Searching crystals that contain tungsten for a target volume per atom

Which of 10 crystals that contain tungsten has a volume per atom of 15.35 Å³, within 0.20 Å³? Each candidate is calculated in turn. The calculations use LDA in Quantum ESPRESSO.

Each candidate's mean atomic mass is given in the following table.

```
candidate,mean atomic mass (u)
TiWCN (P3m1),64.4
ReW2O9 (P-3m1),58.2
WP (WC type),107.4
WO3 (P6/mmm),58.0
WO2 (P6_3/mmc),71.9
Ti2PtW (P4/mmm),118.7
Nb2W2Mo (I4/mmm),129.9
TaAlWMo (F-43m),121.9
RbW2O6 (Fd-3m),61.0
WMo (Fd-3m),139.9
```

Earlier results for crystals that contain tungsten show a trend. Those with a higher mean atomic mass mostly have a larger volume per atom. This guides the choice. The rule applies only to crystals that contain tungsten.

The opening candidate is TiWCN, with a result of 9.82 Å³. The result is too low. Next comes WMo, with a higher mean atomic mass of 139.9 u. Its value is 15.23 Å³. This is the crystal sought. The search is complete.